## On the biaxial strain in the (0001) plane needed for a given minimum direct gap in NaNbO3 (R-3)

At which biaxial strain in the (0001) plane does the minimum direct gap of NaNbO3 (R-3) reach 4.09 eV, within 0.01 eV? Calculations with PBEsol in the unnamed plane-wave code answer this. Runs could be performed at -2, -1, 0, +1 and +2 % and at no other settings.

The search begins at 0 %, which gives 4.14 eV. Too high as it stands, the result leaves the direction open, so the next run is placed at +1 %. It gives 4.08 eV. The result falls within the tolerance, which concluded the search.